# Screening crystals that contain sodium for a target effective electron mass

Among 11 crystals that contain sodium, we want one with an effective electron mass of 0.706 mₑ, accepting a deviation of up to 0.040 mₑ. The candidates are run one by one with r2SCAN in the unnamed plane-wave code. The crystal structures were relaxed beforehand with PBE, a different method from the one used for these values. We start from the band gap of each candidate, which earlier calculations provide:

| candidate | structure | band gap (eV) |
|---|---|---|
| Na2AgBi3S6 | C2/m | 1.20 |
| Na4SiGeO6 | Cm | 3.83 |
| Na4SiGeS4O2 | Cm | 3.06 |
| Na4MgTe2BrCl | I4mm | 1.13 |
| NaAuO2 | C2/m | 1.54 |
| Na2CoSnO4 | C2/m | 1.14 |
| Na4SiGeS6 | Cm | 2.65 |
| NaFeAsO4 | Pnma | 0.47 |
| NaMnO2 | C2/m | 2.22 |
| NaLaTi4Pb2O12 | P-42m | 2.07 |
| Na4MgTe2Br2 | I4/mmm | 1.06 |

A useful guide comes from earlier results for crystals that contain sodium: where the band gap is larger, the effective electron mass is mostly larger as well.

Our first calculation was for Na4SiGeS6. Its effective electron mass is 1.396 mₑ.

Since the value is too high, we picked Na2AgBi3S6, which has a smaller band gap of 1.20 eV. The result is 0.263 mₑ.

The last two results define a straight line that reaches the target at a band gap of about 1.77 eV. Among those left, NaAuO2 is closest (1.54 eV), and its result is 0.702 mₑ.

This is within the tolerance, so this crystal is the one sought.